# Finding the biaxial strain in the (110) plane at which Ge3C (P-4m2) reaches a target density

Question: at which biaxial strain in the (110) plane does the density of Ge3C (P-4m2) reach 5.552 g/cm³, within 0.010 g/cm³? Calculations with MACE-MPA-0 in MACE answer it. Runs are possible only at -2.4, -1.2, 0, +1.2 and +2.4 %.

The first try uses 0 % and yields 5.649 g/cm³. The value so far is too high. Since stretching a crystal usually lowers its density, the next run uses +2.4 %. It gives 5.549 g/cm³. This meets the target of 5.552 g/cm³ within the tolerance, and the search stops. By interpolation between the runs, exactly 5.552 g/cm³ would lie near +2.33 %.